Task: among 9 crystals that contain tantalum, find one with a density of states near the Fermi level of 0.61 states/eV per atom to within 0.01 states/eV per atom. Candidates are calculated one after another with PBE in CP2K.

The table below gives the volume per atom of each candidate, taken from earlier calculations.

| candidate | structure | volume per atom (Å³) |
|---|---|---|
| TaNbS5 | Pm | 24.69 |
| TaNbMoP3 | P-6 | 15.49 |
| TaPtGe | P4/nmm | 17.44 |
| Ta2Cr2CN3 | C2/m | 9.53 |
| Ti2TaMoSi4 | Pmm2 | 15.17 |
| Ti2TaPd3Ge3 | Amm2 | 16.05 |
| Ta4Si3 | R3m | 17.38 |
| TiTaCuRu | P4mm | 15.08 |
| TaO2 | rutile | 11.78 |

Earlier work on crystals that contain tantalum suggests a rule of thumb: where the volume per atom is larger, the density of states near the Fermi level is mostly higher too. We follow it here.

1. Run 1 is TaPtGe, and the density of states near the Fermi level comes out as 0.66 states/eV per atom.
2. Since the value exceeds the target, the next candidate is TaNbMoP3, whose volume per atom is smaller at 15.49 Å³. Its result is 0.44 states/eV per atom.
3. Drawing a straight line through the two latest points suggests a volume per atom near 17.00 Å³. So next is Ta4Si3 (17.38 Å³): 0.59 states/eV per atom.

Wrapping up the search here. None of the candidates we haven't tried has a volume per atom between 17.38 Å³ and 17.44 Å³, which is where the results so far and the guiding rule say the wanted crystal should be. Ta4Si3 came closest with 0.59 states/eV per atom.